Finding the pressure that gives TeSO6 (R-3) the wanted minimum direct gap

To find the pressure that brings the minimum direct gap of TeSO6 (R-3) to 1.440 eV, within a tolerance of 0.008 eV, a sequence of PBEsol calculations was run with Quantum ESPRESSO 7.5. It should be kept in mind that the available settings are limited to 0, 1.5, 3 and 4.5 GPa.

Starting at 0 GPa, one obtains 1.381 eV.

A value that is too low at the very end of the range leaves only the settings on one side to be tried, and the search accordingly moved to 1.5 GPa, where the result was 1.437 eV. This value is within the tolerance of the target, so no further runs were needed, and the search was complete after two runs.